We looked for a crystal among 11 films that contain barium whose ionisation energy is 3.487 eV, within 0.060 eV, calculating one candidate at a time using HSE06@PBE in GPAW 26.7.0. Structures were relaxed with PBEsol first, and the properties were then calculated on those fixed structures with a different method.

Below, each candidate is listed with its band gap as found in earlier calculations.

```
candidate	crystal structure	film	band gap (eV)
Ba2CdAs2(100)	Cmc2_1	9.1 Å	1.1
BaSnS2(010)	–	12 Å, Ba at the surface	2.4
BaSeS3(100)	P2_1/m	21.7 Å	1.9
BaSr2O3(10-10)	P-3m1	12.8 Å	1.8
BaTlSiH(11-20)	P3m1	9.0 Å	0.8
BaPCl(010)	Cc	4.7 Å	2.0
BaCa2F6(10-10)	P-3m1	3.5 Å	7.9
BaO(001)	rock salt	11.2 Å	3.3
BaCa2As2(100)	Cmc2_1	4.6 Å	1.3
BaSrTe2(110)	–	10 Å, Sr at the surface	2.4
Ba3Ca2S5(110)	–	11 Å, Ca at the surface	2.5
```

Earlier data on films that contain barium point the way here. Those with a larger band gap mostly show a higher ionisation energy.

Starting with BaPCl(010), the calculated ionisation energy is 4.197 eV. The result lies above the target. We therefore moved to a smaller band gap and tried BaCa2As2(100) (1.3 eV), which gives 3.454 eV. The search is finished: this is the crystal that was sought, found after two runs.